We look for a crystal with a density of 6.9 g/cm³ within 0.1 g/cm³ among 9 crystals of space group I4/mmm that contain nitrogen. Each candidate gets its own LDA calculation in CP2K. The mean atomic mass is known beforehand for every candidate, as the table shows.

| candidate | mean atomic mass (u) |
|---|---|
| Zr2N2O | 45 |
| La3Ni2B2N3 | 60 |
| YSc2GaN4 | 38 |
| Y2InN3 | 56 |
| Ti2N2O | 28 |
| YSc2N3 | 37 |
| Sc2GaN3 | 34 |
| Zr4CN2 | 58 |
| Sc3InN4 | 38 |

For crystals of space group I4/mmm that contain nitrogen, earlier results link a higher mean atomic mass mostly to a higher density. We pick candidates with this in mind. The search begins with Zr2N2O and obtains 4.4 g/cm³. That is too low, so we take a crystal with a higher mean atomic mass: La3Ni2B2N3, with 60 u. It gives 7.4 g/cm³. A straight line through the last two results places the target at a mean atomic mass of about 58 u. Among the remaining candidates, Zr4CN2 comes nearest, with 58 u, and gives 7.1 g/cm³. Fitting a straight line to the last two results places the target at a mean atomic mass of about 57 u. Y2InN3, at 56 u, is the closest of those left, and its result is 6.9 g/cm³. The result satisfies the target 6.9 g/cm³, so the search ends here. It takes four runs.